We want to find, among 14 crystals of space group I-4m2, one with an elastic constant C13 of 31.3 GPa give or take 4.0 GPa. Each candidate is calculated in turn using UPET 0.3.1 with PET-OMat-S. Each candidate's mean nearest-neighbour distance is known from previous calculations and is listed below.

```
candidate   mean nearest-neighbour distance (Å)
TiVO4                                    1.9416
GaB2SbAs2                                2.2371
Mg4CdSe3S2                               2.5375
Al3As2N                                  2.2309
BaNiCuAs2                                2.6193
Be4CdTe5                                 2.5047
Ga3As2N                                  2.2740
In3As2N                                  2.4641
Ga2BP3                                   2.2118
AlGa2Sb3                                 2.6930
TiNiRuSi2                                2.4175
CdHg4S5                                  2.5889
CeFeIrP2                                 2.4734
Al3Ga2As4N                               2.3347
```

Among crystals of space group I-4m2, a larger mean nearest-neighbour distance has mostly gone with a lower elastic constant C13 in earlier results, and the search uses this to choose candidates.

For Be4CdTe5, the first candidate, we get 36.0 GPa. Too high, so we pick a candidate with a larger mean nearest-neighbour distance. Mg4CdSe3S2 has 2.5375 Å and gives 41.5 GPa. This did not go as the rule of thumb suggested: Mg4CdSe3S2 took us further from the target, so there is more to it than the mean nearest-neighbour distance. We need to come down, so we try CdHg4S5, whose mean nearest-neighbour distance of 2.5889 Å is larger. The calculation gives 42.5 GPa. With CdHg4S5, the result moved away from the target. The mean nearest-neighbour distance is a useful guide here, but not a complete one. We need to come down, so we try AlGa2Sb3, whose mean nearest-neighbour distance of 2.6930 Å is larger. The calculation gives 33.3 GPa. The result lies within the tolerance, which makes this crystal the answer.